### Determination of the biaxial strain in the (001) plane at which CoNi3 (Cu3Au type) attains a target volume per atom

It was to be determined at which biaxial strain in the (001) plane the volume per atom of CoNi3 (Cu3Au type) comes to 10.93 Å³ within 0.01 Å³. Calculations were performed with UPET at the PET-OMat-S level. Calculations can be performed only at the following settings: 0, +0.8, +1.6 and +2.4 %.

The first run, at 0 %, gave 10.79 Å³.
A value that is too low has been obtained up to this point. Since stretching a crystal usually gives it more volume, the setting +1.6 % is selected next, and the result is 10.93 Å³.
This lies within the tolerance, and the search is ended.